Strain along [100] under uniaxial stress needed for a chosen volume per atom in Ge4Se3S (Pm)

This search uses r2SCAN+rVV10 in VASP 6.6.1 to find out at which strain along [100] under uniaxial stress the volume per atom of Ge4Se3S (Pm) comes to 23.18 Å³, within 0.02 Å³. For this, the options are -1, 0, +1 and +2 %, with nothing outside that list.

First up is 0 %, giving 23.05 Å³. +2 % comes next, because the value is too low and stretching a crystal usually gives it more volume. This run gives 23.30 Å³.

Using a straight line through the two latest runs, the estimate is about +1.0 %. The nearest setting available is +1 %. Result: 23.18 Å³. This result is within tolerance, and the search is done.

Here are all the runs from above, in the order they were carried out.

| strain (%) | volume per atom (Å³) |
|---|---|
| 0 | 23.05 |
| 2 | 23.30 |
| 1 | 23.18 |